At what thickness of a film with (010) faces does TiWSi4 (Amm2) attain a work function of 4.69 eV, to within 0.01 eV? Calculations with r2SCAN in VASP are used to answer this. The crystal structures used in these calculations had previously been relaxed with PBEsol. Calculations are available only at the following settings: 5, 6.7, 8.4 and 10 Å.

The first run, at 8.4 Å, gives 4.67 eV.

As the result falls short of the target and its dependence on the setting is not yet known, a second point is taken at 10 Å, which gives 4.65 eV.

This step went in the wrong direction, so the search turns to 6.7 Å, on the opposite side. The result is 4.69 eV.

This agrees with the target of 4.69 eV within the tolerance, and the search ends after three runs.